Which of the 9 films that contain oxygen reaches an ionisation energy of 5.864 eV, within 0.080 eV? The candidates are calculated in turn with PBE+D4, using CP2K.

The following table gives the band gap of the candidates, as obtained in earlier calculations.

```
candidate         crystal structure                   film  band gap (eV)
Bi2SeO2(101)                 I4/mmm                  3.7 Å           1.66
CaSO4(110)                    F-43m                  6.0 Å           5.01
KBrO3(11-20)                    R3m                 14.8 Å           3.59
Bi2TeO2(101)                 I4/mmm                  3.8 Å           0.97
SiO2(001)                    rutile                  6.7 Å           2.33
Li2In2S3O(11-20)                  –  8 Å, O at the surface           2.28
ZnO(10-10)                        –  8 Å, O at the surface           1.00
MgO(11-20)                 P6_3/mmc                  5.2 Å           2.86
Al2O3(0001)                    R-3c                  6.5 Å           5.26
```

Since earlier results for films that contain oxygen show that a larger band gap mostly comes with a higher ionisation energy, the candidates are chosen with this in mind.

We begin with SiO2(001), which gives 7.027 eV. This is too high, so a crystal with a smaller band gap is chosen next: Bi2TeO2(101), with a band gap of 0.97 eV. It gives 4.755 eV. According to a straight line through the last two points, the target lies at a band gap of about 1.63 eV. The remaining candidate closest to this is Bi2SeO2(101) (1.66 eV), giving 5.082 eV. The result falls short of the target. The next candidate therefore has a larger band gap: Li2In2S3O(11-20) (2.28 eV), which gives 5.794 eV. This crystal is therefore the one that was sought, and the search ends here.